For Ge3N4 (P31c) we seek the biaxial strain in the (0001) plane that brings its volume per atom to 12.22 Å³, allowing a tolerance of 0.03 Å³. The calculations are run with PBEsol in VASP 6.6.1. It should be borne in mind that the computations are limited to -2, -1, 0, +1 and +2 %.

The first run, at 0 %, gives 12.44 Å³. As the current value is too high and stretching a crystal usually gives it more volume, the search moves to -2 %. This gives 12.12 Å³. Drawing a straight line through the two most recent results, we expect the target near -1.4 %. We therefore run at -1 %, the closest setting to hand, and obtain 12.28 Å³. Between -2 % and -1 % there are no further settings, and although their results straddle 12.22 Å³, neither is close enough. We report -1 % as the closest, at 12.28 Å³. Drawing a straight line between the two results, the target would be met at about -1.4 %.